Adjustment of share of Mg replaced by Cd to set the volume per atom of MgSe (zinc blende)

This section determines, by PET-MAD-S 1.6 calculations in UPET, the share of Mg replaced by Cd that brings the volume per atom of MgSe (zinc blende) to 26.40 Å³ within 0.10 Å³. Calculations are available only at the following settings: 0, 25, 50, 75 and 100 %.

A first calculation at 25 % returns 26.92 Å³. The value exceeds the target, and the direction of the dependence is not yet known. A second run at 50 % gives 27.49 Å³. A straight line through the last two runs reaches the target at about 2 %. The nearest available setting is 0 %, which gives 26.40 Å³. The tolerance is met, and no further runs are needed. The search took three runs.

The table gives every run in order of execution.

\begin{tabular}{lr}
\hline
share replaced (\%) & volume per atom (Å³) \\
\hline
25 & 26.92 \\
50 & 27.49 \\
0 & 26.40 \\
\hline
\end{tabular}